# Target mean nearest-neighbour distance within crystals that contain oxygen

Target: a mean nearest-neighbour distance of 2.177 Å, within 0.010 Å, among 9 crystals that contain oxygen. Calculations run one candidate at a time, with MACE-MPA-0 in MACE. Each candidate is listed with its mean atomic mass, which is already known.

```
candidate    structure  mean atomic mass (u)
Mg2Zn9SnO12       P31m                  39.5
Ca12SiSn3O4      Im-3m                  46.5
BaSrHfSnO6       F-43m                  61.8
BaTiSi3O9        P-6c2                  29.5
Hf4CO3            Pmmm                  96.7
Na2TaBiO6       P4/mmm                  53.2
BaZrAl2O6       P4/mmm                  37.9
Li2VBiO6            R3                  37.0
BaTiPb2O6         P4mm                  69.6
```

For crystals that contain oxygen, earlier calculations found a larger mean nearest-neighbour distance mostly where the mean atomic mass is higher. The next candidate is picked on that basis.

First candidate: BaSrHfSnO6, with a mean nearest-neighbour distance of 2.248 Å. The value lies above the target. A lower mean atomic mass is called for, and Na2TaBiO6, at 53.2 u, gives 2.175 Å. The search ends here, with this crystal as the answer.